Locating a crystal with a set density of states near the Fermi level among crystals of space group P-6

Objective: a density of states near the Fermi level of 0.41 states/eV per atom ± 0.02 states/eV per atom among 9 crystals of space group P-6. Method: LAK in VASP, one candidate per run. The geometries were taken from a previous relaxation with r2SCAN.

Candidates and their known mean atomic masses:

```
candidate    mean atomic mass (u)
Ti6FeTeS                    55.86
AlPd6BBi                    98.37
Ta2NbN3                     82.80
TlPd6BBi                   118.08
ZnPd6BBi                   102.63
Pt6Si2Ge                   144.36
InPd6BBi                   108.13
Hf3Co3Si2Ge                 93.45
Ti3Co3SiGe2                 54.86
```

Among crystals of space group P-6, a higher mean atomic mass has mostly gone with a lower density of states near the Fermi level in earlier results, and the search uses this to choose the next candidate.

First candidate: TlPd6BBi. Calculated density of states near the Fermi level: 0.33 states/eV per atom.

The result is too low. ZnPd6BBi, with a lower mean atomic mass (102.63 u), follows and gives 0.42 states/eV per atom.

This crystal meets the target, and no further candidates need to be checked.